To find the crystal among 11 films that contain arsenic whose minimum direct gap is 1.02 eV, within 0.05 eV, the candidates were calculated one by one with the unnamed plane-wave code at the PBE level.

The table below gives the mean nearest-neighbour distance for each candidate, taken from earlier calculations.

| candidate | crystal structure | film | mean nearest-neighbour distance (Å) |
|---|---|---|---|
| Al2AsP(11-20) | R3m | 4.0 Å | 2.35 |
| GaInAsP(010) | Cm | 8.2 Å | 2.45 |
| BAs(110) | zinc blende | 15.3 Å | 2.06 |
| AlGaInAs3(010) | – | 10 Å, As at the surface | 2.51 |
| In5As2P3(010) | Cm | 8.6 Å | 2.58 |
| Al3GaInAs5(11-20) | R3m | 6.2 Å | 2.49 |
| Ga2SbAs(11-20) | P3m1 | 6.3 Å | 2.52 |
| Al3As2P(11-20) | P3m1 | 8.0 Å | 2.40 |
| Al5GaAs6(10-10) | P31m | 12.1 Å | 2.45 |
| Al6SbAs3P2(010) | Cm | 12.1 Å | 2.41 |
| CsRb4Ca2As3(100) | I4/mmm | 5.5 Å | 3.28 |

Earlier results for films that contain arsenic show that those with a larger mean nearest-neighbour distance mostly have a smaller minimum direct gap, and this trend was used to guide the choice of candidates.

The first calculation was done for BAs(110), and the result is 1.44 eV. Since the result is too high, I chose a crystal with a larger mean nearest-neighbour distance next, namely Al2AsP(11-20) (2.35 Å), and it gives 2.20 eV. This does not fit the rule of thumb, since the result for Al2AsP(11-20) is further from the target, which means that more than the mean nearest-neighbour distance is involved, and the search continues. Because the last result is too high, CsRb4Ca2As3(100) was taken next, as its mean nearest-neighbour distance of 3.28 Å is larger, and the calculation gives 0.22 eV. Because the last result is too low, In5As2P3(010) was taken next, as its mean nearest-neighbour distance of 2.58 Å is smaller, and the calculation gives 1.03 eV. This meets the target: In5As2P3(010) gives 1.03 eV, after four runs in total.